Goal: a minimum direct gap of 0.75 eV for AlBAsN (R3m), within 0.02 eV, by choosing the biaxial strain in the (10-10) plane. Method: r2SCAN, run in VASP. Runs are available only at 0, +0.8, +1.6 and +2.4 %.

The starting point is 0 %. There the value is 1.05 eV. The search starts at the edge of the range of settings. That first value is already too high. So every remaining candidate lies on one side. Next comes +0.8 %. The result is 0.91 eV. Draw a straight line through the last two results. It meets the target near +1.71 %. We run the nearest setting, +1.6 %, and get 0.76 eV. That result is close enough to the target of 0.75 eV. The search stops here.